This search goes through 16 crystals that contain tin to find one with a minimum direct gap of 4.4 eV, within 0.1 eV. Candidates are calculated one by one with r2SCAN+D3(BJ)-ATM, using the unnamed plane-wave code.

The table below lists the mean atomic mass of each candidate, which is already known.

```
candidate      structure  mean atomic mass (u)
ZrSn3S8             R-3m                  58.7
Si3SnO8             Cmmm                  27.6
Sn3N4              I-43d                  58.9
Mg3CdSiSnO8          R3m                  32.9
Sn2Sb2O7           Fd-3m                  53.9
SnSiO4              Cmmm                  35.1
SnSiO4             F-43m                  35.1
SnSe2          CdI2 type                  92.2
ZnAg2SnS4         Pmn2_1                  66.0
Ge3Sn3N8            Imm2                  49.0
SiSn            wurtzite                  73.4
ZrHf2Si4SnO16       Immm                  39.0
SnO2              rutile                  50.2
Ge3Sn3N8            R-3m                  49.0
Zr3SnS8             Imm2                  54.1
ZnSnAsP              R3m                  72.5
```

The choice is guided by earlier results for crystals that contain tin. In these, the crystals with a higher mean atomic mass mostly have a smaller minimum direct gap.

1. The first calculation is for Ge3Sn3N8 (Imm2) and gives 1.0 eV.
2. The value is short of the target, so a crystal with a lower mean atomic mass comes next. For Si3SnO8, with 27.6 u, the result is 4.4 eV.

This crystal meets the target of 4.4 eV within the tolerance. The search ends here, after two runs.